Among 11 crystals of four elements, one is to be found whose formation energy equals -1.70 eV/atom within a tolerance of 0.07 eV/atom. The candidates are calculated one after another, with PBE in Quantum ESPRESSO 7.5. The mean nearest-neighbour distance of each candidate is known from earlier calculations and is listed in the table below.

| candidate | structure | mean nearest-neighbour distance (Å) |
|---|---|---|
| InAgAu3Bi | P-6m2 | 2.88 |
| SnPb2TeS2 | I4mm | 2.86 |
| PdPt3Si3Ge | Pm | 2.45 |
| GaInNi2Cu2 | P-6m2 | 2.47 |
| ZnHgAsBr | P3m1 | 2.59 |
| Sr4Zr3TiO12 | Im-3m | 2.21 |
| ZnCd2CuO4 | Pm | 2.04 |
| ZrTiSiGe | Pmmm | 2.72 |
| In3SbAsP | Imm2 | 2.68 |
| V2CuAuSe4 | P-6m2 | 2.42 |
| BaMgTe2O7 | Ama2 | 2.02 |

The selection is guided by earlier results for crystals of four elements, in which a larger mean nearest-neighbour distance mostly accompanies a higher formation energy.

PdPt3Si3Ge is calculated first. The result is -0.60 eV/atom. As the result is too high, ZnCd2CuO4 is taken next, its mean nearest-neighbour distance of 2.04 Å being smaller. The calculation gives -0.89 eV/atom. A value above the target calls for a crystal with a smaller mean nearest-neighbour distance. The choice falls on BaMgTe2O7 (2.02 Å), which yields -1.71 eV/atom. Since the target of -1.70 eV/atom is met within the tolerance, this crystal is taken as the answer.